The aim is to find the pressure at which the mean nearest-neighbour distance of Li2O (antifluorite) equals 1.92 Å to within 0.01 Å. I use LDA calculations carried out with GPAW. The settings available to me were 0, 3, 6 and 9 GPa, and I have no results in between.

I begin at 0 GPa, where I find 1.97 Å. At this point my result was too high. It is known that pressure usually brings the atoms closer together, so the next setting I chose was 6 GPa, and it yielded 1.94 Å.

Drawing a straight line through the two most recent results, I place the target at about 10.0 GPa. The calculation at 9 GPa, the closest setting available, yields 1.92 Å. The result agrees with 1.92 Å within the tolerance, which concluded the search. In total I made three runs.